Our aim is a crystal with a degree of spin polarisation near the Fermi level of 37.8 %, within 3.0 %, among 12 crystals of space group Pm-3m. We calculate candidates one after the other with PBEsol in GPAW 26.7.0. These calculations start from structures that we relax beforehand with PBE. The following table gives the known mean atomic mass for each candidate.

| candidate | mean atomic mass (u) |
|---|---|
| MgCo3C | 42.62 |
| Ni4N | 49.76 |
| Fe4C | 47.08 |
| Co3SnC | 61.50 |
| ZnCo3N | 51.24 |
| Mn4P | 50.15 |
| ZnFe3N | 49.38 |
| ZnCo3C | 50.84 |
| Mn3ZnN | 48.84 |
| Mn3GaP | 53.10 |
| Mn3GaC | 49.31 |
| LiCo3C | 39.15 |

Earlier results for crystals of space group Pm-3m show that those with a higher mean atomic mass mostly have a lower degree of spin polarisation near the Fermi level, and this guides the choice. The search begins with ZnFe3N. Its degree of spin polarisation near the Fermi level is 3.7 %. Too low. We therefore turn to LiCo3C, whose mean atomic mass is lower at 39.15 u, and obtain 81.2 %. The linear estimate through the last two points is a mean atomic mass of 44.88 u. The nearest candidate still open is Fe4C, with 47.08 u. The result is 75.6 %. The last value lies above the target, so the next candidate needs a higher mean atomic mass. We choose Mn3GaC (49.31 u), which gives 38.9 %. This crystal meets the criterion, and the search closes.